Finding the strain along [100] under uniaxial stress that gives CaCu2O3 (Pmmn) a chosen mean nearest-neighbour distance

What strain along [100] under uniaxial stress brings the mean nearest-neighbour distance of CaCu2O3 (Pmmn) to 1.9267 Å? We accept anything within 0.0010 Å and find it with r2SCAN calculations in the unnamed code. Keep in mind that runs are possible only at -3, -1.5, 0, +1.5 and +3 %, and at no other setting.

We begin at -3 %, which gives 1.9427 Å.

Since the first run sat at one end of the range and its value was already too high, there is only one direction left to go. So we move to -1.5 %, which gives 1.9323 Å.

A straight line through the last two runs reaches the target at about -0.7 %. The nearest setting we can use is 0 %, and it gives 1.9264 Å.

That falls within the tolerance, so we are done.